Search among zinc-doped crystals for a given maximum gap near the Fermi level

Goal: find one of 10 zinc-doped crystals with a maximum gap near the Fermi level of 3.9 eV, within 0.1 eV. Candidates are calculated one by one with r2SCAN in the unnamed code.

The following table gives the known change in volume per atom of the candidates. All values are from earlier calculations.

| candidate | crystal structure | defect | change in volume (%) |
|---|---|---|---|
| ScGaCu2O4 | P-3m1 | Zn-doped, cell of 32 atoms | 0.856 |
| AlAgS2 | P3m1 | Zn-doped, cell of 36 atoms | -0.108 |
| InCuO2 | R-3m | Zn-doped, cell of 28 atoms | -2.256 |
| MgGeO3 | R-3 | Zn-doped, cell of 40 atoms | 0.235 |
| MnAlO3 | P-1 | Zn-doped, cell of 30 atoms | -1.098 |
| Li2S | antifluorite | Zn-doped, cell of 48 atoms | 1.514 |
| Ga2Ag2TeSe3 | Fmm2 | Zn-doped, cell of 32 atoms | -0.503 |
| AgBC4N4 | P-43m | Zn-doped, cell of 40 atoms | 4.816 |
| InAgO2 | R-3m | Zn-doped, cell of 28 atoms | -2.484 |
| ScAl2InO6 | R3 | Zn-doped, cell of 40 atoms | 1.955 |

The search relies on a rule for zinc-doped crystals. From earlier results, those with a larger change in volume per atom mostly show a larger maximum gap near the Fermi level. Candidate 1 is Zn-doped AlAgS2, with a result of 2.2 eV. The result is below the target. Next is Zn-doped Li2S, whose change in volume per atom is larger, at 1.514 %. It gives 3.2 eV. Linear estimate: a change in volume per atom of about 2.649 %. Nearest remaining candidate: Zn-doped ScAl2InO6 (1.955 %). Result: 3.9 eV. This crystal meets the target of 3.9 eV. The search ends here.